The aim is to find, among 13 crystals of two elements, one with a shear modulus of 47.98 GPa to within 4.00 GPa. Each candidate is calculated in turn with PBEsol in Quantum ESPRESSO. For each candidate, the volume per atom is known from earlier calculations and is shown below.

```json
[
  {"candidate": "LaSi (Pnma)", "volume per atom (Å³)": 24.8},
  {"candidate": "Cd2C (antifluorite)", "volume per atom (Å³)": 16.2},
  {"candidate": "BeH2 (rutile)", "volume per atom (Å³)": 5.6},
  {"candidate": "Ga2Pt (antifluorite)", "volume per atom (Å³)": 17.3},
  {"candidate": "CsF (P6_3/mmc)", "volume per atom (Å³)": 31.6},
  {"candidate": "CsBr (CsCl type)", "volume per atom (Å³)": 38.0},
  {"candidate": "PtMo3 (Pm-3n)", "volume per atom (Å³)": 15.2},
  {"candidate": "BaSr3 (Fm-3m)", "volume per atom (Å³)": 52.9},
  {"candidate": "MgSe (wurtzite)", "volume per atom (Å³)": 26.1},
  {"candidate": "IrRu (WC type)", "volume per atom (Å³)": 13.7},
  {"candidate": "AuPt (P4/mmm)", "volume per atom (Å³)": 15.9},
  {"candidate": "ZnRh (CsCl type)", "volume per atom (Å³)": 13.1},
  {"candidate": "AgPt (P4/mmm)", "volume per atom (Å³)": 15.7}
]
```

The choice is guided by earlier results for crystals of two elements: where the volume per atom is larger, the shear modulus is mostly lower.

1. The first result, for LaSi, is 42.46 GPa.
2. The value is short of the target, so we pick Ga2Pt, whose volume per atom is smaller at 17.3 Å³. The calculation gives 22.96 GPa.
3. Contrary to the rule of thumb, the result for Ga2Pt is further from the target. So the volume per atom does not fully determine the outcome. The search goes on. Since the value is below the target, we turn to ZnRh, with a smaller volume per atom of 13.1 Å³. It returns 83.71 GPa.
4. A straight line through the last two results puts the target at a volume per atom of about 15.6 Å³. Of the remaining candidates, AgPt comes nearest (15.7 Å³), and it gives 50.59 GPa.

With this, the crystal that was looked for is found.